The task: find the biaxial strain in the (0001) plane at which Y2C (R-3m) has a density of states near the Fermi level of 1.030 states/eV per atom, to within 0.009 states/eV per atom. We compute with PBE in Quantum ESPRESSO 7.5. The set of possible settings consists of 0, +1.5, +3 and +4.5 % and nothing in between.

At 0 %, the first calculation yields 0.913 states/eV per atom. We start at the end of the available settings, and the value comes out too low. The remaining settings all lie on one side, so we take +1.5 % next and find 0.959 states/eV per atom. The last two runs, joined by a straight line, reach the target near +3.8 %. The run at +4.5 %, the nearest setting, returns 1.050 states/eV per atom. The target lies between the results at +1.5 % and +4.5 %, so we run at +3 %, between them. It gives 1.006 states/eV per atom. We find no setting that satisfies the tolerance. The target 1.030 states/eV per atom falls between the results of the adjacent settings +3 % and +4.5 %. The nearer one is +4.5 %, at 1.050 states/eV per atom, and a straight line through both results crosses the target at about +3.8 %.